Aim: find the share of S replaced by Se at which TaS2 (single layer) has a lattice parameter a of 3.4616 Å, within 0.0070 Å. The runs use SevenNet-l3i5 in SevenNet. The set-up allows 0, 16.7, 50, 83.3 and 100 % only, so any answer has to come from one of these.

Starting at 16.7 %, the result is 3.3671 Å. The result falls short of the target, but one run alone says nothing about the direction, so 0 % is tried next and gives 3.3482 Å. Moving that way took us away from the target. At 83.3 %, on the other side, the result is 3.4568 Å. Inside the tolerance, so no further runs are needed. Three runs in all.